Adjustment of pressure to reach the required maximum atomic spin moment of Ba2LaFe3O9 (P-3m1)

The task was to find the pressure at which the maximum atomic spin moment of Ba2LaFe3O9 (P-3m1) reached 2.590 μB, within 0.005 μB. This was determined with LDA calculations in VASP. Runs were possible only at 0, 2.5, 5 and 10 GPa.

The search started at 10 GPa, which gave 2.492 μB. The search started from an end setting, where the value was found to be too low. This left settings on one side only. 2.5 GPa followed and yielded 2.562 μB.

By linear estimate from the two latest runs, the target lay near -0.5 GPa. The next run used 0 GPa and gave 2.588 μB. This was within the tolerance, and the search ended after three runs.